# Screening crystals of space group P6_422 for a target formation energy

The question is which of 8 crystals of space group P6_422 has a formation energy of -1.378 eV/atom, within 0.090 eV/atom. I calculate the formation energy with r2SCAN in GPAW, one candidate at a time.

The mean atomic mass of each candidate is known in advance, as listed here.

```
candidate  mean atomic mass (u)
TaRu2                       128
SnO2                         50
NbSi2                        50
CdTe                        120
SiO2                         20
TaIr2                       188
ZnTe                         96
AlPO4                        20
```

For crystals of space group P6_422, earlier results link a higher mean atomic mass to a higher formation energy in most cases. That guided which candidate I took.

1. I began with SiO2. Its formation energy comes out as -2.920 eV/atom.
2. That is too low, so the next candidate should have a higher mean atomic mass. I chose ZnTe, whose mean atomic mass is 96 u. It gives -0.410 eV/atom.
3. Since the result is above the target, I picked a crystal with a lower mean atomic mass: SnO2, at 50 u. It gives -1.392 eV/atom.

That matches the target of -1.378 eV/atom, and the search ends after three runs.